## Which of the crystals of space group I-4m2 that contain selenium has the band gap I want?

Among 9 crystals of space group I-4m2 that contain selenium, I looked for a band gap of 2.059 eV to within 0.100 eV, calculating one candidate at a time with HSE06 in VASP. All structures were first relaxed with r2SCAN, and the calculations start from those. For every candidate, the mean atomic mass is already known:

| candidate | mean atomic mass (u) |
|---|---|
| MgZn2SeS2 | 49.69 |
| Zn2CdSeS2 | 64.38 |
| Cd5TeSe4 | 100.55 |
| Hg5TeSe4 | 144.64 |
| Zn5TeSe4 | 77.04 |
| Al2CuPSe2 | 51.07 |
| Ga2AgAsSe2 | 80.03 |
| SnBi2Se4 | 121.79 |
| Sc2GeTe2Se2 | 82.24 |

In earlier results for crystals of space group I-4m2 that contain selenium, a higher mean atomic mass is mostly paired with a smaller band gap. I used that pattern to decide which candidate to try.

I began with Ga2AgAsSe2 and got 0.904 eV. Since the value is too low, I chose MgZn2SeS2, with a mean atomic mass of 49.69 u, which is lower. The result is 3.167 eV. A straight line through the last two results puts the target at a mean atomic mass of about 64.54 u. Of the remaining candidates, Zn2CdSeS2 comes nearest (64.38 u), and it gives 2.425 eV. A linear estimate points to a mean atomic mass of roughly 71.63 u. Among the remaining crystals, Zn5TeSe4 is closest at 77.04 u, and its result is 2.076 eV. With this, the search is over: this crystal is the one I was after.